At what strain along [1-100] under uniaxial stress does the volume per atom of ZnCdTeSe (P3m1) reach 29.69 Å³, within 0.03 Å³? We answer this with PBE calculations in CP2K 2026.2. Only -4.5, -3, -1.5 and 0 % can be used as settings for the runs.

Starting at -4.5 %, we obtain 29.50 Å³.

So far the result is too low, and stretching a crystal usually gives it more volume. That points to -3 %, which gives 29.68 Å³.

That falls within the tolerance, which ends the search after two runs.